Locating the share of Ti replaced by Hf at which TiO2 (P4_2/mnm) reached the desired mean nearest-neighbour distance

Calculations with CHGNet 0.3.0 in the chgnet package were made to find at which share of Ti replaced by Hf the mean nearest-neighbour distance of TiO2 (P4_2/mnm) would come to 2.10 Å, with a tolerance of 0.01 Å. No settings other than 0, 25, 50, 75 and 100 % could be used for the runs.

Starting at 25 %, the calculation gave 1.98 Å.

As the result lay below the target and the direction was not yet known, a second run was made at 75 %. This gave 2.03 Å.

Since the last step had moved toward the target without reaching it, the search went on to 100 %. This gave 2.10 Å.

This lay within the tolerance of the target, and the search ended there after three runs.